The aim was to find, among 8 crystals of space group Pmna, one whose lattice parameter a is 5.499 Å to within 0.050 Å, calculating candidates one after another with PBE in VASP 6.6.1. The candidates and their known mean atomic mass are as follows.

| candidate | mean atomic mass (u) |
|---|---|
| HgPdO2 | 84.8 |
| SrGaSi | 61.8 |
| Sr2ZrHfO6 | 54.1 |
| MgPdO2 | 40.7 |
| SiGe | 50.4 |
| CdPdO2 | 62.7 |
| ZnPdO2 | 50.9 |
| NiAu3Pb2 | 177.3 |

For crystals of space group Pmna, earlier results show a larger lattice parameter a mostly where the mean atomic mass is higher, so this trend guides the search.

We started with MgPdO2, which gives 5.403 Å. Since the result is too low, we chose SiGe, whose mean atomic mass is higher at 50.4 u, and obtained 3.964 Å. The outcome for SiGe runs against the rule of thumb, showing that the mean atomic mass does not account for everything. The search continued. Since the result is too low, we chose NiAu3Pb2, whose mean atomic mass is higher at 177.3 u, and obtained 5.875 Å. The result exceeds the target, so the next choice was HgPdO2, with its lower mean atomic mass of 84.8 u. It gives 5.475 Å. The target, 5.499 Å, is thus matched within the tolerance, and the search ends with this crystal after four runs.